The aim here is to find the biaxial strain in the (11-20) plane at which the volume per atom of AlInAs2 (P3m1) reaches 24.603 Å³, within 0.040 Å³. This is done with calculations using PET-OMAD-S in UPET. It should be kept in mind that runs are possible only at -3, -2, -1 and 0 %.

The search starts at −2 %, where the result is 24.873 Å³. At this stage the value is too high. Since stretching a crystal usually gives it more volume, the search moved to −3 %, and the calculation there gave 24.608 Å³. This result is close enough to the target of 24.603 Å³, and the search stops after two runs.